Among 11 crystals that contain hafnium, we seek one with a volume per atom of 13.5 Å³, allowing a deviation of 0.2 Å³. Each candidate is calculated separately with PBEsol, using VASP. The following table lists the candidates together with their mean atomic masses, which were available beforehand.

```
candidate      structure  mean atomic mass (u)
Li5HfAs2N         P4/mmm                 41.89
CaHfCu10          P6/mmm                 71.17
ZrHfTa2O8             Pm                 63.30
ZrHfW2O8            C222                 63.78
Hf2NbGeO8           Amm2                 54.21
HfZnO3               R3c                 58.37
SrHfTiPbO6          Pmm2                 61.72
HfTiO4              Pmmn                 48.39
HfTiZn2Cd2Pd2       Pmm2                 99.35
Hf3NbO8            P-4m2                 63.03
Ba2HfSe4          I4/mmm                109.86
```

Earlier results for crystals that contain hafnium show that those with a higher mean atomic mass mostly have a larger volume per atom, and this guided the choice of candidates.

Calculating Hf2NbGeO8 first yields a volume per atom of 10.8 Å³.

Since the value lies below the target, the search moves to a higher mean atomic mass and takes ZrHfW2O8 (63.78 u), which yields 12.5 Å³.

A linear estimate from the last two results suggests a mean atomic mass of about 69.41 u. Among the crystals not yet calculated, CaHfCu10 is the closest, at 71.17 u, and its result is 13.8 Å³.

The search ended after three runs without a match. Taken together, the results so far and the rule that guided the search point to a crystal with a mean atomic mass between 63.78 u and 71.17 u, but none of the untried candidates falls in that range. The closest result was that of CaHfCu10, at 13.8 Å³.